At which pressure does the mean nearest-neighbour distance of Co2Ni2RuSi10 (R3m) come to 2.295 Å, within 0.001 Å? We run PET-OMAD-S calculations in UPET to find out. We restrict the search to 0, 1.5, 3 and 4.5 GPa, since the setup allows runs at these settings only.

We start at 4.5 GPa and get 2.283 Å. The last run leaves the value too low. It is known that pressure usually brings the atoms closer together. Accordingly, the next run takes 3 GPa, giving 2.289 Å. The last two runs define a straight line that meets the target at roughly 1.5 GPa. We take 1.5 GPa, the nearest available setting, and obtain 2.295 Å. That meets the tolerance, and the search for 2.295 Å ends here.